Pressure required for a target c-axis Drude plasma energy in MoP (WC type)

The question considered is which pressure brings the c-axis Drude plasma energy of MoP (WC type) to 6.17 eV, with a tolerance of 0.01 eV. It is answered by PBEsol calculations in VASP 6.6.1. The search is restricted to the computed settings, namely 0, 2, 4 and 6 GPa.

Starting at 4 GPa, the value obtained is 6.22 eV. This is above the target. Since one run does not show which direction to take, a second run is made at 0 GPa, giving 6.12 eV. From the last two points, a linear estimate puts the target at roughly 2.0 GPa. The nearest setting is 2 GPa, where the result is 6.17 eV. This value lies within the tolerance of the target, and the search stops after three runs.